# Locating, among crystals of space group P4/mmm, a crystal of given transverse speed of sound

Which of 8 crystals of space group P4/mmm reaches a transverse speed of sound of 3.666 km/s, within 0.050 km/s? To answer this, I computed the transverse speed of sound of one candidate at a time with PET-OMAD-S in UPET. The following table gives the previously calculated volume per atom for each candidate.

```
candidate	volume per atom (Å³)
TiAlC2	9.8
TaNbRu2	15.6
MgZnSe2	19.3
Ba2TeSe	38.8
AgRu3	14.2
TaNbCN	10.7
Sc2SbAs	22.2
Ti2FeRe	13.7
```

For crystals of space group P4/mmm, previous results indicate that the transverse speed of sound is mostly lower when the volume per atom is larger. This guided my selection. I started the search with TiAlC2, whose transverse speed of sound came out as 4.462 km/s. The value exceeds the target. I therefore chose a candidate with a larger volume per atom, namely MgZnSe2 (19.3 Å³), and obtained 2.714 km/s. A straight line through the last two results puts the target at a volume per atom of about 14.1 Å³. Of the remaining candidates, AgRu3 comes closest, at 14.2 Å³, and it gave 3.117 km/s. With the result too low, I selected TaNbCN, which has a smaller volume per atom of 10.7 Å³. It yielded 3.647 km/s. This matches the target of 3.666 km/s within the tolerance, so the search ended here after four runs.